At which biaxial strain in the (0001) plane does Al (P6_3/mmc) have a Fermi velocity of 13.045 ×10⁵ m/s? A deviation of up to 0.007 ×10⁵ m/s is accepted. The search uses LDA calculations run in SIESTA. Runs are possible only at the following settings: 0, +0.75, +1.5 and +2.25 %.

At +0.75 %, the first run gives 13.017 ×10⁵ m/s. The value falls short of the target. One result does not fix the direction. A second run at +1.5 % yields 12.954 ×10⁵ m/s. Turning around, the next run is at 0 %. The result is 13.042 ×10⁵ m/s. The condition is fulfilled. No further runs are needed.